# Finding the biaxial strain in the (10-10) plane that gives GeSb2Te4 (R-3m) a chosen mean nearest-neighbour distance

This page records a search for the biaxial strain in the (10-10) plane at which the mean nearest-neighbour distance of GeSb2Te4 (R-3m) comes to 2.970 Å, with a tolerance of 0.001 Å. All runs use PBEsol in VASP. Only the settings 0, +0.5, +1 and +1.5 % are available for runs.

The search begins with a run at 0 %, giving 2.982 Å.

The first setting tried sits at the edge of the range, and the result was too high. Only settings on one side are left to try. +0.5 % comes next and yields 2.974 Å.

The last step went the right way but not far enough, so the next run is at +1.5 %, further on. It gives 2.967 Å.

On a straight line through the two most recent points, the target would be met at about +1.07 %. The closest available setting, +1 %, gives 2.970 Å.

This meets the target of 2.970 Å within the tolerance, so no further runs are needed.